### Finding the biaxial strain in its plane at which SiSnSe2S2 (single layer) reaches a target minimum direct gap

We want the biaxial strain in its plane at which SiSnSe2S2 (single layer) has a minimum direct gap of 1.412 eV. A tolerance of 0.007 eV is allowed. The runs use HSE06@PBE in GPAW. These calculations start from structures relaxed with PBEsol. The available settings are -1.2, 0, +1.2 and +2.4 %. No other values can be run.

The first run is at +2.4 %. It gives 1.324 eV. As the first run was made at an end of the range and fell short, there is just one direction left to explore. Trying +1.2 % gives 1.357 eV. A straight line through the last two runs reaches the target at about -0.8 %. The nearest available setting is -1.2 %. It gives 1.429 eV. So the answer lies between -1.2 % and +1.2 %. Next we try 0 %. Result: 1.393 eV. Result: no setting works. -1.2 % and 0 % sit next to each other and bracket 1.412 eV. Neither is close enough. The nearest is -1.2 % at 1.429 eV. Interpolating linearly between them gives about -0.6 %.

Table of runs, in the order made:

```json
[
  {"strain (%)": 2.4, "minimum direct gap (eV)": 1.324},
  {"strain (%)": 1.2, "minimum direct gap (eV)": 1.357},
  {"strain (%)": -1.2, "minimum direct gap (eV)": 1.429},
  {"strain (%)": 0, "minimum direct gap (eV)": 1.393}
]
```